### Strain along [100] under uniaxial stress as a means of setting the minimum optical phonon frequency of LaSO (Cmce)

We determine the strain along [100] under uniaxial stress at which the minimum optical phonon frequency of LaSO (Cmce) reaches 69.87 cm⁻¹ to within 1.00 cm⁻¹, using PBEsol calculations performed with the unnamed code. Calculations could be carried out only at -1.5, -0.75, 0, +0.75 and +1.5 %.

An initial calculation at 0 % yields 59.46 cm⁻¹.

This value is too low, and since a single run does not indicate the direction of change, a second run is made at −0.75 %. It gives 66.22 cm⁻¹.

A linear estimate from the last two runs gives about −1.15 %. The nearest setting that can be used is −1.5 %, yielding 71.95 cm⁻¹.

Although −1.5 % and −0.75 % are neighbouring settings whose results enclose the target of 69.87 cm⁻¹, both remain outside the tolerance. The search therefore ends without a match. The closest result, 71.95 cm⁻¹, belongs to −1.5 %, and interpolation suggests that the target would be reached at about −1.23 %.